Which of the 13 crystals of space group C2/m has a density of 7.989 g/cm³, within 0.200 g/cm³? To answer this, candidates were calculated one after another with PBEsol in VASP 6.6.1. The following table gives the known mean atomic mass of each candidate.

```
candidate   mean atomic mass (u)
ZnAg                          87
AgSbO2                        65
Pb4TeSeS2                    137
Co6Pd                         66
ZrPtSn2S8                     65
TiTa2C3                       74
TaAsO                         91
Cs3P2BrCl8                    59
NaLi2Rh3O6                    37
TaNb3C4                       63
Mg5ZnO6                       24
VWGe4                         88
BaPd2As2                     100
```

Among crystals of space group C2/m, earlier results show that a higher mean atomic mass generally goes with a higher density. This trend guided the choice of candidates.

1. For the first candidate, TaAsO, the calculation gave 7.493 g/cm³.
2. The result lies below the target. The next candidate, BaPd2As2, has a higher mean atomic mass (100 u) and gave 7.989 g/cm³.

As the value lies within the tolerance, this is the crystal sought, found after two runs.